Search among 10 crystals that contain boron for a formation energy of −0.200 eV/atom, within 0.030 eV/atom. Method: optB88-vdW in CP2K, one candidate per run. The mean nearest-neighbour distance of each candidate is known from earlier calculations:

```
candidate             mean nearest-neighbour distance (Å)
LaBC (I4mm)                                         1.802
GaBSbN (R3m)                                        2.038
InB3N4 (Imm2)                                       1.530
InBN2 (Cmm2)                                        1.605
InBSb2 (R3m)                                        2.473
Al2GaB3As3N3 (P-62m)                                1.887
AlB7As2N6 (Pm)                                      1.610
AlInB2N4 (P3m1)                                     1.697
B6Bi (R-3m)                                         1.829
B2AsN (Cmm2)                                        1.591
```

For crystals that contain boron, earlier results indicate that mean nearest-neighbour distances and formation energies mostly rise together. Candidates are chosen accordingly.

1. Starting with InBN2, the calculation gives 0.051 eV/atom.
2. A candidate with a smaller mean nearest-neighbour distance should bring the value down. The next one is InB3N4, whose mean nearest-neighbour distance is 1.530 Å, and it gives −0.192 eV/atom.

This crystal is the one sought. Search complete.